# Screening crystals that contain lanthanum for a target mean nearest-neighbour distance

The task is to pick out, among 13 crystals that contain lanthanum, one with a mean nearest-neighbour distance of 3.2284 Å, within 0.0400 Å. Each candidate is calculated in turn with optB88-vdW in CP2K.

The following table gives the known mean atomic mass for every candidate.

| candidate | structure | mean atomic mass (u) |
|---|---|---|
| LaIrSi3 | I4mm | 83 |
| LaYCF | R3m | 65 |
| LaRu4P12 | Im-3 | 54 |
| LaCO | C2/m | 56 |
| RbLaS2 | R-3m | 72 |
| LaYCF | R-3m | 65 |
| LaH2 | fluorite | 47 |
| LaCd2Ru2B | P4/mmm | 96 |
| CaLa2Sc | P-3m1 | 91 |
| LaAl2 | cubic Laves | 64 |
| KLaTi2O6 | Amm2 | 37 |
| LaPt5 | P6/mmm | 186 |
| La4PTe3 | Pm-3m | 121 |

The choice is guided by a trend seen in earlier results for crystals that contain lanthanum: those with a higher mean atomic mass mostly have a larger mean nearest-neighbour distance as well. The calculation begins with LaCO and returns 2.0296 Å. Since the value is below the target, the search moves to a crystal with a higher mean atomic mass, namely La4PTe3 (121 u), which gives 3.2053 Å. This time the result is 3.2053 Å, so La4PTe3 meets the target after two runs.